The target here is a mean nearest-neighbour distance of 2.2116 Å for HfTa2C3 (Immm), accepted within 0.0004 Å. Runs at different values of the thickness of a film with (001) faces are calculated with PBE in the unnamed code until one meets it. Calculations are possible at 4.8, 9.6, 14.4 and 19.2 Å. Settings in between these values are not covered.

At 14.4 Å, the first calculation gives 2.2218 Å.

This is above the target, and a single run does not show which way to move, so a second run is made at 9.6 Å. It gives 2.2115 Å.

This value matches 2.2116 Å within the tolerance, which ends the search.